Mean nearest-neighbour distance of Zn3HgS4 (P3m1) as a function of biaxial strain in the (10-10) plane

For Zn3HgS4 (P3m1), the aim is a mean nearest-neighbour distance of 2.333 Å within 0.002 Å, reached by varying the biaxial strain in the (10-10) plane. The runs use PBEsol in VASP 6.6.1. Calculations are available only at the settings -2, -1, 0, +1 and +2 %.

The search begins at 0 %, where the result is 2.344 Å.

Physical reasoning fixes the next step. The present value is too high, and stretching a crystal usually moves its atoms apart, so the search continues with -1 %, giving 2.333 Å. The target of 2.333 Å is thereby met within the tolerance, and the search ends after two runs.